Dependence of the mean nearest-neighbour distance of ZnGeN2 (R3m) on thickness of a film with (11-20) faces

For ZnGeN2 (R3m), we seek the thickness of a film with (11-20) faces giving a mean nearest-neighbour distance of 1.8397 Å, with a tolerance of 0.0010 Å, from SevenNet-l3i5+D3(BJ) calculations carried out in SevenNet 0.13.0. Calculations are available only at 4.8, 6.4, 8.1 and 9.7 Å.

Starting at 8.1 Å, we obtain 1.8573 Å. The value is too high. One run cannot indicate the direction, so we add a second run at 9.7 Å, which gives 1.8587 Å. The last step went the wrong way, so we try 6.4 Å on the other side. This gives 1.8482 Å. The last step moved in the right direction but not far enough, so the next run is at 4.8 Å, further on. It gives 1.8394 Å. The target of 1.8397 Å is thus met within the tolerance, and the search stops here.